The task is to find the pressure at which CaMoO3 (cubic perovskite) has a volume per atom of 11.818 Å³, to within 0.030 Å³. The volume per atom is calculated with PET-OMAD-S in UPET 0.3.1. Keep in mind that the crystal can be computed at 0, 3, 6 and 12 GPa only.

The first run, at 6 GPa, gives 11.655 Å³. The value so far is too low. Since pressure lowers the volume per atom, the next setting to try is 0 GPa, which gives 12.002 Å³.

A straight line through the last two runs reaches the target at about 3.2 GPa. The nearest available setting is 3 GPa, which gives 11.821 Å³. This meets the target of 11.818 Å³ within the tolerance, and the search ends.